Calculations with MACE-MPA-0 in MACE, one candidate at a time, are used to find which of 13 crystals of space group I4/mmm has a density of 7.65 g/cm³, allowing 0.30 g/cm³.

For every candidate, the mean atomic mass is known in advance and given in the following table.

| candidate | mean atomic mass (u) |
|---|---|
| CuPd3 | 95.7 |
| HfTi2N3 | 52.7 |
| W4N3 | 111.1 |
| Ca4Bi2S | 87.2 |
| HfTi2O6 | 41.1 |
| Ti2Nb2C3N | 41.4 |
| Y2Al5In | 53.4 |
| Ga2BC2 | 34.9 |
| Al3InN4 | 31.5 |
| Sr3Ti2O7 | 39.2 |
| Zr4HfO10 | 46.9 |
| Zr2WC3 | 67.1 |
| ErPt2Si2 | 122.7 |

For crystals of space group I4/mmm, previous calculations show that those with a higher mean atomic mass usually also have a higher density, and the search makes use of this trend.

First in line is Y2Al5In, with a calculated density of 4.36 g/cm³. The value lies below the target. A higher mean atomic mass is needed, and Ca4Bi2S, with 87.2 u, gives 4.47 g/cm³. Being too low, the result points towards a higher mean atomic mass, so W4N3 is tried next. Its mean atomic mass is 111.1 u, and it yields 16.71 g/cm³. A straight line through the last two results puts the target at a mean atomic mass of about 93.4 u. Of the crystals left, CuPd3 comes closest with 95.7 u, and it gives 10.80 g/cm³. The search closes here with nothing found. The results so far, read together with the rule that guided each choice, place the wanted mean atomic mass between 87.2 u and 95.7 u. No candidate left to try lies in that range, and the closest any result came was CuPd3's 10.80 g/cm³.